Goal: find which of 10 crystals of space group P3m1 that contain selenium has a formation energy of -0.413 eV/atom, within 0.020 eV/atom. We calculate the formation energy one candidate at a time with LDA in CP2K.

For a start, here is the mean nearest-neighbour distance of each candidate from earlier calculations.

```
candidate    mean nearest-neighbour distance (Å)
In4TeSeS2                                   2.62
Zn6TeSeS4                                   2.33
Bi2Sb4Te5Se                                 3.01
ZnPbSe2                                     2.53
MgZn3Se4                                    2.43
Zn2SeS                                      2.33
InAgSe2                                     2.56
Mg2SeS                                      2.47
In4TeSe2S                                   2.65
Ga3InSe2S2                                  2.43
```

Earlier work on crystals of space group P3m1 that contain selenium suggests a rule of thumb: where the mean nearest-neighbour distance is larger, the formation energy is mostly higher too. We follow it here.

The first run is Ga3InSe2S2, giving -0.608 eV/atom.

That falls short. Trying a larger mean nearest-neighbour distance with ZnPbSe2 (2.53 Å) gives -0.415 eV/atom.

So this crystal is the one the search was after. Done after two runs.